## Matching a wanted ionisation energy within a set of films with (11-20) faces

Among 13 films with (11-20) faces, we look for one with an ionisation energy of 3.7 eV, to within 0.1 eV. Calculations use LDA in GPAW 26.7.0, one candidate per run.

Earlier calculations give the following values of band gap for the candidates:

\begin{tabular}{lrrr}
\hline
candidate & crystal structure & film & band gap (eV) \\
\hline
Pb2TeSe(11-20) & R-3m & 4.4 Å & 1.1 \\
Al2CO(11-20) & P-6m2 & 3.4 Å & 2.2 \\
TlBiTeSe(11-20) & R3m & 4.3 Å & 1.1 \\
GaInSb2(11-20) & P3m1 & 8.8 Å & 0.9 \\
Zn2TeSe(11-20) & P3m1 & 4.1 Å & 2.7 \\
K2BrCl(11-20) & R-3m & 8.8 Å & 4.1 \\
Al2InSb3(11-20) & P3m1 & 4.4 Å & 1.3 \\
GaInSbAs(11-20) & R3m & 4.3 Å & 1.3 \\
CaBe2As2(11-20) & P-3m1 & 7.6 Å & 1.3 \\
YScAlN3(11-20) & P3m1 & 4.7 Å & 0.6 \\
Zn2CdSe3(11-20) & P3m1 & 4.0 Å & 2.1 \\
MgHgS2(11-20) & R3m & 4.1 Å & 2.5 \\
NaAlSeS(11-20) & R3m & 12.6 Å & 1.9 \\
\hline
\end{tabular}

For films with (11-20) faces, earlier results show that the ionisation energy is mostly higher where the band gap is larger. We let this guide the search.

The first candidate is GaInSbAs(11-20), with an ionisation energy of 5.2 eV. The value is above the target. A smaller band gap is therefore sought, and YScAlN3(11-20) (0.6 eV) is calculated next, giving 3.7 eV. The value is within the tolerance, so the search ends with this crystal after two runs.